The search determines the pressure at which the minimum optical phonon frequency of KTaO3 (cubic perovskite) reaches 130.10 cm⁻¹ to within 1.00 cm⁻¹, using PET-OMAD-S calculations in UPET. Values exist only at 0, 2, 4 and 6 GPa, with no intermediate settings.

The first run, at 0 GPa, gives 107.50 cm⁻¹. A value below the target at the outermost setting leaves settings on one side only. The next, 4 GPa, yields 130.74 cm⁻¹.

The target of 130.10 cm⁻¹ is thus met within the tolerance. Interpolation between the runs places the exact value of 130.10 cm⁻¹ at about 3.89 GPa.